Which biaxial strain in the (001) plane brings the band gap of MnCl2 (R-3m) to 1.54 eV, within 0.01 eV, can be answered with LDA calculations in SIESTA, and that is what was done here. These calculations start from structures that had already been relaxed with rVV10. Only -3.6, -2.4, -1.2 and 0 % are available as settings for the runs.

A first calculation at 0 % comes out at 1.69 eV.

The first run used the setting at the very end of the range, and its result was too high, so the search continued with the settings on the only side left, beginning with -2.4 %. It gave 1.54 eV. This is close enough to the target of 1.54 eV, and the search ends after two runs.